The electronic permittivity of SnSiO4 (Cmmm) should come to 3.988, within 0.005. Runs with PBEsol in VASP search for the biaxial strain in the (001) plane that gives it. Runs are possible only at -3, -2, -1 and 0 %.

First run at 0 %: 4.078. Because the first run already sits at the end of the available range and its result is too high, the search continues on the one remaining side with -1 %, which yields 4.040. A straight line through the last two runs reaches the target at about -2.4 %. The nearest available setting, -2 %, gives 4.009. Drawing a straight line through the last two results puts the target near -2.7 %. The closest available setting is -3 %, which gives 3.985. The target, 3.988, is reached within tolerance, so the search ends here after four runs.